Here we search 10 crystals that contain cobalt for one with a Debye temperature of 286.0 K, accepting a deviation of 5.0 K. The calculations, made one candidate at a time, use EAM in LAMMPS.

To guide the search we use the mean atomic mass, which is known for each candidate and shown in the following table.

```
candidate	mean atomic mass (u)
CoCu2Ag (C2/m)	73.47
Al8CoNi3 (Pm-3m)	37.57
TaCoCu (Cmcm)	101.14
Al5CoPt (Cm)	55.56
Co10NiCu (P3m1)	59.30
CoNiCu2 (Pmm2)	61.18
Co2NiPt3 (C2/m)	126.97
CoAg (P-3m1)	83.40
CoNi2 (CdI2 type)	58.77
Co2CuAg (P2/m)	72.32
```

For crystals that contain cobalt, earlier results suggest a simple rule: where the mean atomic mass is higher, the Debye temperature is mostly lower. We let this rule guide the search.

For the first run we choose CoAg, and obtain 304.0 K. The result exceeds the target. Following the rule of thumb, we move to a higher mean atomic mass and calculate TaCoCu, whose mean atomic mass is 101.14 u. The result is 305.5 K. The result for TaCoCu has moved away from the target, contrary to the rule of thumb. This shows that the mean atomic mass is not the only factor that matters. Since the value is too high, the next candidate should have a higher mean atomic mass. We take Co2NiPt3 (126.97 u) and find 282.5 K. Since the value lies within the tolerance, this is the crystal we set out to find. In total the search required three runs.